## Biaxial strain in the (001) plane as a control on the mean nearest-neighbour distance of TaNbP2 (Imm2)

This search looks for the biaxial strain in the (001) plane that brings the mean nearest-neighbour distance of TaNbP2 (Imm2) to 2.5423 Å within 0.0005 Å. All runs use SevenNet-l3i5 in SevenNet. Runs are possible at 0, +0.5, +1 and +1.5 % only, so the answer has to be one of these settings.

At 0 %, the first run yields 2.5353 Å.

It is known that stretching a crystal usually moves its atoms apart. With the current value too low, this points to +1 %, and the result there is 2.5424 Å.

Here the target of 2.5423 Å is met within the tolerance, after two runs in total.

Between the runs, an interpolation places the setting for exactly 2.5423 Å near +0.986 %.